### The pressure at which Sn3PbS4 (R-3m) reaches a target mean nearest-neighbour distance

The question is which pressure gives Sn3PbS4 (R-3m) a mean nearest-neighbour distance of 2.9347 Å, within 0.0050 Å. It is answered by calculations with PBE, carried out in CP2K 2026.2. Calculations are available only at the following settings: 0, 1.5, 3, 4.5 and 6 GPa.

At 0 GPa, the first run yields 2.9467 Å.

Because pressure usually brings the atoms closer together, a value that is too high points the search towards 1.5 GPa, where the result is 2.9199 Å.

Between the adjacent settings 0 GPa and 1.5 GPa the result passes through the target of 2.9347 Å, but neither value is within the tolerance, so no setting is found. Of the two, 0 GPa comes closest, at 2.9467 Å. By linear interpolation the target corresponds to approximately 0.7 GPa.